Here we search 9 films with (11-20) faces that contain iodine for one whose electron affinity comes to 3.6 eV within 0.1 eV. Calculations with PBEsol in GPAW are run for one candidate at a time. Before starting, it helps to look at the mean nearest-neighbour distance of the candidates, which earlier calculations have already provided.

| candidate | crystal structure | film | mean nearest-neighbour distance (Å) |
|---|---|---|---|
| MgZnPI(11-20) | P3m1 | 6.4 Å | 2.4018 |
| BaSrPI(11-20) | R3m | 4.6 Å | 2.9687 |
| Mg2AsI(11-20) | R3m | 8.8 Å | 2.5902 |
| Zn2AsI(11-20) | P3m1 | 8.3 Å | 2.4427 |
| SrZrPI(11-20) | R3m | 8.1 Å | 2.7110 |
| LuCuIN(11-20) | P3m1 | 5.6 Å | 2.0994 |
| KNaI2(11-20) | R-3m | 4.7 Å | 3.1064 |
| Tl3IBr2(11-20) | P-6m2 | 4.5 Å | 3.0827 |
| Cd2PI(11-20) | P3m1 | 8.7 Å | 2.5578 |

Our choice was guided by earlier results for films with (11-20) faces that contain iodine, which show that those with a larger mean nearest-neighbour distance mostly have a smaller electron affinity.

We begin the search with SrZrPI(11-20) and obtain an electron affinity of 2.3 eV. That is too low. The next candidate should have a smaller mean nearest-neighbour distance, so we choose MgZnPI(11-20), with 2.4018 Å, and obtain 3.6 eV. With this result the crystal meets the requirement, and the search stops.